At what share of Al replaced by In does the volume per atom of GaAlN2 (P3m1) come to 11.712 Å³, within 0.100 Å³? Calculations with PBE+D3(BJ) in VASP answer this. Results are available solely for 0, 33.3, 66.7 and 100 %.

A first calculation at 66.7 % yields 12.620 Å³.

This is too high, and the direction is not yet known, so a second run is made at 33.3 %, giving 11.726 Å³.

This is within the tolerance of the target, and the search ends.